I want to find the strain along [0001] under uniaxial stress at which Si3Sn (R3m) has a minimum optical phonon frequency of 63.72 cm⁻¹, to within 0.80 cm⁻¹. The runs use PBEsol in the unnamed plane-wave code. The calculations can be set up at -3, -1.5, 0, +1.5 and +3 %, and at no other settings.

Starting at +3 %, the calculation gives 79.12 cm⁻¹. The value from the first run, taken at an end of the range, was too high. The settings left to try all lie on the same side of it. Of these, 0 % is next, with a result of 72.36 cm⁻¹. A linear estimate from the last two points puts the target near -3.8 %. I run at -3 %, the closest setting, and get 63.18 cm⁻¹. This meets the target of 63.72 cm⁻¹ within the tolerance, which ends the search.